# The band gap of ScAl2InN4 (P3m1) as a function of strain along [0001] under uniaxial stress, and where it meets the target

To see at which strain along [0001] under uniaxial stress ScAl2InN4 (P3m1) attains a band gap of 3.760 eV, within 0.009 eV, we run a sequence of calculations with PBE0 in PySCF. The crystal structures were relaxed beforehand with PBEsol. It is worth stating the constraint explicitly: the only settings available for runs are -3, -2, -1 and 0 %.

Starting at -2 %, we find 3.703 eV. The result lies below the target, and one run alone does not tell us the direction. At -3 % we get 3.756 eV. This is within the tolerance, and the search is complete after two runs.